### Protocol: the strain along [001] under uniaxial stress needed for a target volume per atom of Sc2GeTe2Se2 (Imm2)

Aim: the strain along [001] under uniaxial stress that brings the volume per atom of Sc2GeTe2Se2 (Imm2) to 26.73 Å³, within 0.03 Å³. Method: PBE in VASP. The protocol allows runs at -3, -2, -1 and 0 % and at no other settings.

My first calculation is at −3 %, with a result of 26.12 Å³. The last run left the value too low. Given that stretching a crystal usually gives it more volume, the next setting should be −1 %. With it I get 26.52 Å³. Drawing a straight line through the last two runs puts the target at roughly +0.1 %. I take 0 %, the nearest available, and get 26.72 Å³. With this the target is met, and I close the search after three runs.